Finding the share of Ag replaced by Au that gives Ca3Ag3Sb2P (P-6) the wanted lattice parameter a

Here we search for the share of Ag replaced by Au that gives Ca3Ag3Sb2P (P-6) a lattice parameter a of 7.440 Å, within 0.002 Å. Each run is a calculation with PET-OMat-S in UPET 0.3.1. One practical point before we go on: calculations can be done only at 0, 33.3, 66.7 and 100 %.

We start at 66.7 % and get 7.454 Å.

We are above the target, and one run is not enough to know the direction. So the next run is at 0 %, and it gives 7.440 Å.

This is close enough to 7.440 Å: 0 % gives 7.440 Å. In total, we made two runs.